Which of these 10 crystals with the wurtzite structure reaches a lattice parameter c of 7.04 Å, within 0.08 Å? Candidates are calculated singly with PET-OMAD-S in UPET.

The mean atomic mass of each candidate is already known:

```
candidate,mean atomic mass (u)
AlSb,74.37
ZnS,48.72
CuS,47.80
LiI,66.92
CdSe,95.69
CuI,95.22
ZnTe,96.49
ZnSe,72.18
ZnO,40.69
BN,12.41
```

Earlier results for crystals with the wurtzite structure show that a higher mean atomic mass mostly goes with a larger lattice parameter c. This guides the choice.

We start with CuI: 6.91 Å. Too low, so the next pick has a higher mean atomic mass: ZnTe, 96.49 u, giving 7.06 Å. Its value matches 7.04 Å within the tolerance, so this is the crystal looked for.